Using VASP 6.6.1 and rVV10+U, we look for the pressure at which the calculated band gap of MgZn2Cd2S5 (R3m) equals 1.665 eV, allowing a deviation of 0.010 eV. The crystal structures used here had been relaxed beforehand with PBE. You are limited to the settings 0, 2, 4 and 6 GPa, and no runs can be made at values in between.

Our first run is at 0 GPa, and it comes out at 1.413 eV.

Run one took an extreme setting and fell short. Settings on one side are all that is left. Trying 4 GPa gives 1.587 eV.

If we draw a straight line through the two most recent results, it meets the target near 5.8 GPa. We therefore run at 6 GPa, the closest setting we can use, and get 1.661 eV.

That is close enough to the target of 1.665 eV, and the search stops after three runs.